Calculations with PET-MAD-S 1.6, performed in UPET 0.3.1, are used to determine the strain along [010] under uniaxial stress at which the density of ZrTaWSi6 (P2) equals 7.88 g/cm³ to within 0.01 g/cm³. Within this study, a crystal can be evaluated at -1.5, -0.75, 0, +0.75 and +1.5 % only.

The initial setting is −0.75 %. This gives 7.95 g/cm³. So far the value is too high. It is known that stretching a crystal usually lowers its density. The search therefore moves to 0 %, and the result is 7.91 g/cm³. According to a linear estimate based on the last two runs, the target should be met at about +0.56 %. At +0.75 %, the nearest setting that can be used, the result is 7.88 g/cm³. This agrees with the target of 7.88 g/cm³ within the tolerance, and the search ends after three runs.